To find the share of O replaced by S that gives MgO (rock salt) an electronic permittivity of 5.55 (within 0.10), we ran a series of PBEsol calculations in VASP. Only the settings 0, 25, 50 and 100 % can be used here, so any value in between has to be judged from these runs.

The first run, at 25 %, gives 3.92. Since the value is too low and one run says nothing about direction, we add a run at 0 %, which yields 3.16. Fitting a straight line to the last two runs gives about 79 %. The nearest available setting, 100 %, yields 5.48. That result is close enough to the target, and the search ends.